To find the biaxial strain in the (100) plane that brings the minimum direct gap of Zn5Se3S2 (I-4m2) to 1.22 eV (within 0.01 eV), I ran a series of PBE calculations with CP2K. You can't pick an arbitrary value here. Runs are possible only at 0, +0.5, +1 and +1.5 %.

The first run, at +1.5 %, gives 1.16 eV.

The first run already used the setting at the end of the range, and the value came out too low. That leaves only the settings on one side to try, so the next run was +1 %. It gave 1.22 eV.

That meets the target within the tolerance, and the search ends here.